The question is which of 11 silicon-doped crystals has a substitution energy of 1.4 eV, within 0.1 eV. I answer it by calculating the candidates one after another with PET-OMat-S in UPET 0.3.1.

Earlier calculations already provide the change in volume per atom of each candidate. I list these values here.

```
candidate    crystal structure                      defect  change in volume (%)
Al4GaP5                    I-4  Si-doped, cell of 30 atoms                  1.23
BaGa2H2                  P-3m1  Si-doped, cell of 30 atoms                 −0.74
La6GaAs                 P4/mmm  Si-doped, cell of 32 atoms                  0.10
Zn2AuPtGe2                 R3m  Si-doped, cell of 24 atoms                 −0.88
Al3Ga2In3N8               P3m1  Si-doped, cell of 48 atoms                 −0.78
GaN                zinc blende  Si-doped, cell of 32 atoms                 −1.43
Al5SbAs4                   R3m  Si-doped, cell of 40 atoms                 −0.25
Al4CoNi3                 Im-3m  Si-doped, cell of 32 atoms                 −0.59
Sn                     diamond  Si-doped, cell of 32 atoms                 −1.62
V3Ga3N8                     Pm  Si-doped, cell of 28 atoms                  1.47
Li3BN2                P4_2/mnm  Si-doped, cell of 24 atoms                  5.43
```

Earlier results for silicon-doped crystals show that those with a larger change in volume per atom mostly have a higher substitution energy, and I used this to guide my choice.

Starting with Si-doped Sn, I get 0.5 eV for the substitution energy.

The value is too low. So the next pick is Si-doped Al5SbAs4, whose change in volume per atom is larger, at −0.25 %. It gives 1.4 eV.

This crystal meets the target of 1.4 eV, and I stopped the search here.